### Finding a wanted surface energy among films that contain ruthenium

Among 10 films that contain ruthenium, we look for a surface energy of 2.06 J/m², with a tolerance of 0.06 J/m². The surface energy is calculated with SevenNet-l3i5 in SevenNet, one crystal after another. From earlier calculations, the candidates have the following mean nearest-neighbour distances.

```
candidate,crystal structure,film,mean nearest-neighbour distance (Å)
Ru2AsP(010),Pmc2_1,6.5 Å,2.25
MgRuN2(11-20),R3m,6.5 Å,1.89
RuMo(11-20),WC type,5.5 Å,2.58
Ir3RuO8(100),Cmmm,9.5 Å,1.95
NiPtRu2(010),C2/m,6.7 Å,2.50
NiRu(110),P4/mmm,16.5 Å,2.58
TiRuO4(100),Cmmm,6.4 Å,1.90
Sr2HfRuO6(100),I4/m,11.4 Å,2.09
Ru2SiGe(100),P2_1,4.8 Å,2.46
YRu2Si2(100),I4/mmm,8.3 Å,2.49
```

The choice is guided by a trend seen in earlier results for films that contain ruthenium: a larger mean nearest-neighbour distance mostly means a higher surface energy. For MgRuN2(11-20), the first candidate, the surface energy is 0.64 J/m². The result is below the target. Next is YRu2Si2(100), with a larger mean nearest-neighbour distance of 2.49 Å, which gives 2.11 J/m². This crystal is the one we were looking for.